Which of 13 crystals of three elements has a minimum direct gap of 0.712 eV, within 0.100 eV? I calculate the minimum direct gap with LDA in PySCF, one candidate at a time. Before these calculations, the structures were relaxed with PBEsol.

Each candidate's mean atomic mass is known beforehand and appears below.

```
candidate,structure,mean atomic mass (u)
ScAl3O6,P-3m1,22.19
CaHF,half-Heusler,20.03
TiGeO3,cubic perovskite,33.70
LuNbO4,P-4m2,55.31
Ge2N2O,Cmc2_1,37.85
Lu2SO2,P-3m1,82.80
ZrSiC2,R3m,35.83
Al4AsP3,P-4m2,34.47
AlGa2N3,P6_3mc,34.74
Al2InAs3,P3m1,65.59
Al2In3P5,R3m,55.33
BaLiSb,P6_3/mmc,88.68
Al2SbAs,R3m,62.66
```

For crystals of three elements, a higher mean atomic mass has mostly gone with a smaller minimum direct gap in earlier results, and this guided my choice.

The first candidate is Ge2N2O, with a minimum direct gap of 2.898 eV.

To bring the value down, I pick Al2InAs3, with a higher mean atomic mass (65.59 u), and get 0.686 eV.

With this result, the search is complete. This is the crystal I was after.